The strain along [11-20] under uniaxial stress at which BN (P-6m2) reaches a target density

We look for the strain along [11-20] under uniaxial stress that brings the density of BN (P-6m2) to 2.28 g/cm³ within 0.01 g/cm³, using rev-vdW-DF2 in VASP 6.6.1. Only -3, -1.5, 0, +1.5 and +3 % are available as settings for the runs.

A first run at 0 % returns 2.33 g/cm³. We know that stretching a crystal usually lowers its density. With the current value too high, this points to +1.5 %, which yields 2.30 g/cm³. The last two runs, joined by a straight line, reach the target near +2.5 %. The run at +3 %, the nearest setting, returns 2.28 g/cm³. With this run the target 2.28 g/cm³ is met within the tolerance. The search is complete after three runs.